Crystals of space group P31m with a chosen bulk modulus

Search among 13 crystals of space group P31m for a bulk modulus of 66.8 GPa, within 6.0 GPa. Each bulk modulus is calculated separately, with PET-OMAD-S in UPET. Below is the formation energy for each candidate, taken from earlier calculations.

| candidate | formation energy (eV/atom) |
|---|---|
| AlGa2In3As6 | -0.245 |
| PdSiGe | -0.203 |
| Cd6TeSe2S3 | -0.548 |
| Zn3Hg3TeSe2S3 | -0.408 |
| Al6AsN5 | -1.159 |
| HfTaN | -1.262 |
| TaVCN | -0.799 |
| Al3Ga3As5N | -0.432 |
| AlIn5P6 | -0.259 |
| Al2GaIn3N6 | -0.512 |
| NbV5C3 | -0.525 |
| Mg2ZnSi3N6 | -0.855 |
| YGa3In2N6 | -0.476 |

Among crystals of space group P31m, earlier results link the two properties. When the formation energy is higher, the bulk modulus is mostly lower. The choice follows this.

Start with Al2GaIn3N6. Result: 155.8 GPa.

Since the result is too high, the next candidate has a higher formation energy. This is AlGa2In3As6, with -0.245 eV/atom. Its result: 59.3 GPa.

The last two results define a straight line. It meets the target near a formation energy of -0.266 eV/atom. Closest left: AlIn5P6, at -0.259 eV/atom, giving 67.0 GPa.

That is close enough to 66.8 GPa. This crystal is the answer.